**A crystal with a wanted density among crystals of space group Pm that contain sulfur**

We are given 10 crystals of space group Pm that contain sulfur and need one with a density of 5.5 g/cm³, to within 0.1 g/cm³. Candidates are calculated one by one using r2SCAN+D3(BJ) in VASP.

The table gives the known mean atomic mass of the candidates.

```
candidate      mean atomic mass (u)
W4TeSe3S4                    102.34
TiMoTeSe2S                    76.90
TaMo3Te3S5                    84.33
Hf2Sn2Te4SeS3                106.66
HfSnSe3S                      94.36
TaNbW2Se3S5                   86.56
Ga8Se7S                       71.42
In4Se3S                       91.03
Zr4Se7S                       79.15
Hf2WMoSe3S5                   86.17
```

Among crystals of space group Pm that contain sulfur, earlier results show that the density is mostly higher where the mean atomic mass is higher. This rule guides the search.

The first candidate is Hf2WMoSe3S5, whose density comes out as 6.9 g/cm³.

Too high, then. Next is Ga8Se7S, whose mean atomic mass of 71.42 u is lower, and it yields 4.9 g/cm³.

Drawing a straight line through the last two points suggests a mean atomic mass of roughly 75.84 u. We take TiMoTeSe2S, with 76.90 u, and obtain 5.9 g/cm³.

Taken together, the results so far and the rule that guided the search place the wanted crystal at a mean atomic mass between 71.42 u and 76.90 u. None of the untried candidates falls in that interval, so the search ends here without a match. The closest result was that of TiMoTeSe2S, at 5.9 g/cm³.